Search over biaxial strain in the (001) plane for SnO (P4/nmm). Target volume per atom: 18.15 Å³ within 0.04 Å³. Each run is a rev-vdW-DF2 calculation in VASP 6.6.1. Calculations can be done for -1.2, 0, +1.2 and +2.4 % and for no other settings.

Starting point: 0 %. Result: 17.91 Å³.

The value so far is too low. It is known that stretching a crystal usually gives it more volume. So the next setting is +1.2 %. It gives 18.16 Å³. This is close enough. The search is complete after two runs.